Tuning the band gap of SnSiO4 (Cmmm) through the biaxial strain in the (001) plane

The aim is to find the biaxial strain in the (001) plane at which the band gap of SnSiO4 (Cmmm) equals 2.37 eV to within 0.01 eV. I use WC calculations carried out with FLEUR MaX-R8.1. Before these calculations, I relaxed the crystal structures with a different method, PBEsol. Calculations were feasible at -1.5, -1, -0.5 and 0 % and at no other setting.

The initial run at 0 % gives a value of 2.12 eV. I began at an extreme of the setting range and obtained a value below the target. That left settings on one side only, and I continued with -1 %, which yielded 2.28 eV. A straight line through the last two runs reaches the target at about -1.56 %. The nearest available setting is -1.5 %, which gives 2.37 eV. The result agrees with 2.37 eV within the tolerance, which concluded the search. In total I made three runs.

All calculations described above appear in the following table, in the order they were made.

| strain (%) | band gap (eV) |
|---|---|
| 0 | 2.12 |
| -1 | 2.28 |
| -1.5 | 2.37 |